Here it is shown how one of 14 crystals that contain cadmium can be found with a maximum zone-centre phonon frequency without LO shift within 20.00 cm⁻¹ of 132.86 cm⁻¹. Each calculation is made with MACE-MPA-0+D3(BJ) in MACE and covers a single candidate.

The table below gives the volume per atom for each candidate, as obtained in earlier calculations.

| candidate | volume per atom (Å³) |
|---|---|
| Zn3Cd2HgS6 (P3m1) | 22.38 |
| MgZn4CdO6 (Cm) | 12.77 |
| ZnCdGeO4 (Pmma) | 11.99 |
| CdTe (wurtzite) | 35.14 |
| MgCdSn2O4 (Pm) | 16.25 |
| BeCd3O4 (P3m1) | 13.96 |
| CdSe (wurtzite) | 28.96 |
| HgCdTe2 (P3m1) | 35.15 |
| MgBeCd2Te4 (Cm) | 30.98 |
| MgZnCd2Te4 (Cm) | 33.02 |
| BeCd2HgSe4 (Pmm2) | 25.33 |
| MgZn3CdO5 (R3m) | 12.89 |
| CdS (wurtzite) | 25.33 |
| ZnCdO2 (P3m1) | 14.24 |

For crystals that contain cadmium, the volume per atom and the maximum zone-centre phonon frequency without LO shift have mostly moved in opposite directions in earlier results: a larger volume per atom went with a lower maximum zone-centre phonon frequency without LO shift. The next candidate is chosen on this basis.

The calculation is first made for CdSe, giving 174.82 cm⁻¹. The result lies above the target. For this reason MgBeCd2Te4 is taken next, as its volume per atom is larger (30.98 Å³). A value of 456.26 cm⁻¹ is obtained. The rule of thumb does not hold for MgBeCd2Te4: its result has moved away from the target. Other factors besides volume per atom must play a part, and the search is continued. A larger volume per atom should bring the value down, so HgCdTe2 is chosen, with 35.15 Å³. Its result is 137.22 cm⁻¹. The crystal that was sought has thus been found.